Adjusting strain along [1-100] under uniaxial stress to reach a target volume per atom for In8As7P (R3)

Search over strain along [1-100] under uniaxial stress for In8As7P (R3): the volume per atom should come to 26.737 Å³ within 0.020 Å³. Calculations: PBE, VASP 6.6.1. Only the settings -1.5, -0.75, 0, +0.75 and +1.5 % are open for runs.

The first run, at +1.5 %, gives 26.832 Å³.

Current value: too high. It is known that stretching a crystal usually gives it more volume. This points to 0 % as the next setting, and it gives 26.654 Å³.

A straight line through the last two runs reaches the target at about +0.70 %. Nearest available setting: +0.75 %, giving 26.739 Å³.

That is near enough to 26.737 Å³, so the search ends after three runs.